Searching crystals of space group Pm that contain germanium for a target bulk modulus

Which of these 11 crystals of space group Pm that contain germanium has a bulk modulus of 152.99 GPa, within 3.00 GPa? We calculate the bulk modulus one candidate at a time with MACE-MPA-0 in MACE 0.3.16. From previous calculations we know the formation energy for every candidate. Here they are:

| candidate | formation energy (eV/atom) |
|---|---|
| Si5Ge3 | 0.01 |
| NiPtSiGe | −0.48 |
| NiPd2RuGe4 | −0.35 |
| Ir4Si3Ge | −0.61 |
| Ni3PtSi3Ge | −0.49 |
| Co4Ni4Si5Ge3 | −0.43 |
| TiNiSiGe | −0.38 |
| Ni3PdGe4 | −0.33 |
| Pt8Si7Ge | −0.66 |
| NiPdIr2SiGe3 | −0.41 |
| Pd3PtSi3Ge | −0.56 |

Among crystals of space group Pm that contain germanium, a higher formation energy has mostly gone with a lower bulk modulus in earlier results, so that is our guide here.

First up is Ni3PtSi3Ge, with a bulk modulus of 158.00 GPa. The result is above the target, so the next pick has a higher formation energy. That is NiPtSiGe, with −0.48 eV/atom, and it gives 151.48 GPa. This is the one we were looking for, found after two runs.